Using optB88-vdW in CP2K 2026.2, runs at several settings of strain along [0001] under uniaxial stress are made until the band gap of La2SeO2 (P-3m1) lies within 0.010 eV of 2.304 eV. The crystal structures were relaxed beforehand with another method, PBEsol. Only the following settings are available: -2, -1, 0, +1 and +2 %.

A first calculation at -1 % yields 2.351 eV. That is too high, and one run alone does not show which way to go, so a second run is made at +1 %. It gives 2.241 eV.

Next comes 0 %, the available setting nearest to -0.1 %, where a straight line through the last two runs reaches the target. It gives 2.298 eV. Here the result meets the target of 2.304 eV within the tolerance, and the search is finished.

Below is a summary of all runs, kept in the order in which they were performed.

```
strain (%)  band gap (eV)
-1                  2.351
1                   2.241
0                   2.298
```